## On the strain along [110] under uniaxial stress required for a specified uniaxial stress in TaSiGe (I4mm)

The aim is to determine the strain along [110] under uniaxial stress at which the uniaxial stress of TaSiGe (I4mm) reaches 3.5 GPa to within 0.8 GPa. The question is addressed through calculations with r2SCAN in the unnamed plane-wave code. Runs were possible at -2, -1, +1 and +2 % only, and the discussion below is confined to these settings.

At +2 %, the initial calculation yields a value of 7.2 GPa.
At +1 %, the calculation gives 3.7 GPa. This setting was selected because the preceding value was too high and because more stretching needs more tensile stress.
This is sufficiently close to the target value of 3.5 GPa, and the search ends here.